Question: at which share of Te replaced by S does the band gap of In2TeSe (single layer) reach 1.51 eV, within 0.01 eV? Answered with PBE calculations in VASP 6.6.1. Runs are limited to 0, 33.3, 66.7 and 100 %.

The first run, at 66.7 %, gives 1.48 eV.

The value is below the target, and the direction is not yet known. Second run at 100 % gives 1.51 eV.

That lies close enough to the target of 1.51 eV, and the search stops here after two runs.